For BiVO4 (I4_1/amd), the question is which biaxial strain in the (001) plane gives an effective hole mass of 0.713 mₑ, within 0.008 mₑ. Calculations with r2SCAN, run in VASP 6.6.1, are used to answer it. The runs were limited to -2.4, -1.2, 0, +1.2 and +2.4 %, and any answer has to be chosen from among these settings.

The search starts at −1.2 %, and the value there is 0.729 mₑ. Since the result is too high and a single run gives no direction, the next calculation is at 0 %. The result is 0.770 mₑ. Since the last step led away from the target, we try the other side, at −2.4 %, where the value is 0.690 mₑ. No available setting meets the target. Of the neighbouring settings −2.4 % and −1.2 %, whose results bracket 0.713 mₑ, neither is close enough, and −1.2 % comes nearest with 0.729 mₑ. Linear interpolation between them puts the target at about −1.7 %.